Calculations with rev-vdW-DF2 in VASP are used to find the pressure at which the density of AuO2F6 (P-1) equals 5.89 g/cm³ to within 0.05 g/cm³. Only the settings 0, 2, 4 and 8 GPa were available for the runs.

Starting at 0 GPa, the calculation gives 4.88 g/cm³.

It is known that pressure raises the density. With the present value too low, the next run therefore uses 2 GPa, which yields 5.24 g/cm³.

Drawing a straight line through the last two results puts the target at about 5.6 GPa, so the next run is at 4 GPa, the nearest setting available. It gives 5.49 g/cm³.

A straight line through the last two runs reaches the target at about 7.2 GPa. The nearest available setting is 8 GPa, and it gives 5.88 g/cm³.

Since this result is close enough to the target of 5.89 g/cm³, the search ends.